Which of these 9 crystals of space group Cmmm that contain oxygen has a minimum direct gap of 3.76 eV, give or take 0.09 eV? We work through them one by one with PBE runs in VASP 6.6.1.

Below is the mean nearest-neighbour distance per candidate, as found in earlier calculations.

```
candidate,mean nearest-neighbour distance (Å)
GeTeO4,1.983
SrCaTi2O6,2.084
BaSrHf2O6,2.236
Ba2SrTi3O9,2.156
Zr3GeO8,2.010
Ti3GeO8,1.940
NaLiNb2O6,2.082
Hf3GeO8,2.002
Sr2Cl2O,2.724
```

Earlier work on crystals of space group Cmmm that contain oxygen suggests a rule of thumb: where the mean nearest-neighbour distance is larger, the minimum direct gap is mostly larger too. We follow it here. First candidate: Ti3GeO8, with a minimum direct gap of 1.47 eV. Below target. Next is Sr2Cl2O, with a larger mean nearest-neighbour distance (2.724 Å). Result: 3.79 eV. That settles it: this is the crystal we were looking for.